Choosing the share of Ga replaced by Al for GaP (zinc blende) to reach a set transverse speed of sound

For GaP (zinc blende), the aim is a transverse speed of sound of 4.42 km/s within 0.04 km/s. The share of Ga replaced by Al is varied, and each setting is calculated with PBEsol in VASP 6.6.1. We were able to run the calculations at 0, 25, 50, 75 and 100 %, and at no other settings.

Starting at 75 %, we obtain 4.12 km/s. This is too low, and a single run does not show which way to go. A second run at 25 % gives 3.71 km/s. Moving the other way, to 100 %, gives 4.42 km/s. This lies within the tolerance, which completes the search.